Locating the biaxial strain in the (001) plane at which AlInSbP (Pmm2) attains a given density

Using VASP with PBE, we determine the biaxial strain in the (001) plane at which the density of AlInSbP (Pmm2) comes to 4.46 g/cm³, allowing a tolerance of 0.01 g/cm³. Runs are limited to -2, -1, 0, +1 and +2 %, and no intermediate settings are available.

The initial calculation at 0 % yields 4.37 g/cm³.

Physically, stretching a crystal usually lowers its density. As the value so far is too low, the next run was made with -2 %, which yields 4.46 g/cm³. With 4.46 g/cm³ at -2 %, the target is reached, and the search stops after two runs.